Share of Y replaced by Ti and the lattice parameter a of Y2O3 (R-3c): locating a target value

The task is to find the share of Y replaced by Ti at which Y2O3 (R-3c) has a lattice parameter a of 5.435 Å. A deviation of 0.040 Å is allowed. Each run is a calculation with SevenNet-l3i5, done in SevenNet 0.13.0. The allowed settings are 0, 25, 50, 75 and 100 %. We cannot run a calculation at any other setting.

We start at 100 %. The result is 5.096 Å.

Since the first run sits at the end of the range and gives a value that is too low, only one direction is open. We try 75 %. This gives 5.319 Å.

The direction was right. The step was too small. A run at 50 % gives 5.509 Å.

Compare the neighbouring settings 50 % and 75 %. One result lies above 5.435 Å and one below. Neither is within the tolerance, so no setting fits. The nearer result belongs to 50 %: 5.509 Å. A straight line between them meets the target at about 60 %.